**A target effective electron mass among crystals of three elements**

This search runs through 12 crystals of three elements, one calculation at a time, until one has an effective electron mass of 0.112 mₑ, within 0.020 mₑ. All calculations use PBE+D4 in CP2K. The starting point is the band gap of each candidate, which earlier calculations have already supplied:

| candidate | structure | band gap (eV) |
|---|---|---|
| Al2SeS | R3m | 1.1 |
| In2SeS | P-6m2 | 0.4 |
| AgBiCl4 | C2/m | 1.7 |
| Al2SbAs | P3m1 | 0.3 |
| NaBiO2 | C2/c | 0.9 |
| Al2SbAs | Pmn2_1 | 0.9 |
| CsRb3H4 | Pm-3m | 2.5 |
| Cd2SeS | P-4m2 | 0.7 |
| GaInSe2 | P6_3mc | 0.4 |
| GaBP2 | R3m | 0.4 |
| LuPO4 | P6_222 | 5.5 |
| MgZn2Se3 | I-4m2 | 1.6 |

Earlier results for crystals of three elements show that those with a larger band gap mostly have a larger effective electron mass as well. This trend guides the choice among the candidates.

1. We start with Al2SbAs (Pmn2_1). Its effective electron mass is 0.363 mₑ.
2. The result is above the target. Turning to a crystal with a smaller band gap, we pick Al2SbAs (P3m1) (0.3 eV) and get 0.108 mₑ.

That result lies within the tolerance, which makes this crystal the one being sought. The search ends after two runs.